The question is which of 13 films that contain manganese comes within 0.070 μB of a net spin moment per atom of 0.972 μB. Calculations with PBE in VASP check one candidate at a time. From earlier calculations, the candidates have the following densities of states near the Fermi level:

```
candidate      crystal structure                    film  DOS within 0.2 eV of the Fermi level (states/eV per atom)
MnNiGe(11-20)           P6_3/mmc                   6.1 Å                                                       0.85
MnCoB2(100)               Pmn2_1                   9.1 Å                                                       0.52
MnCoP(010)                  Pnma                   3.4 Å                                                       0.92
MnCuAs(010)                 Pnma                   5.5 Å                                                       0.72
MnFeNi(110)                 I4mm                   3.5 Å                                                       1.06
NbMnN(110)                I4_1md                   7.4 Å                                                       0.71
Mn3Ge(0001)             P6_3/mmc                   6.3 Å                                                       1.12
Mn2Fe3(001)                    –  7 Å, Mn at the surface                                                       1.06
LiMnS2(11-20)               R-3m                   5.3 Å                                                       0.31
MnPt3(111)            Cu3Au type                  11.3 Å                                                       0.91
MnCu5(001)                  P2/m                   6.3 Å                                                       0.47
Mn3P2Te(001)                   –  9 Å, Te at the surface                                                       0.62
MnFeNi2(110)                P4mm                   3.5 Å                                                       1.22
```

Earlier results on films that contain manganese guide the selection. Where the density of states near the Fermi level is higher, the net spin moment per atom is mostly larger as well.

1. The candidate MnCu5(001) goes first and gives 0.654 μB.
2. Since the value is too low, we choose Mn3P2Te(001), whose density of states near the Fermi level is higher at 0.62 states/eV per atom. Its result is 1.022 μB.

That is within the tolerance, so this crystal is the one sought. The search stops here.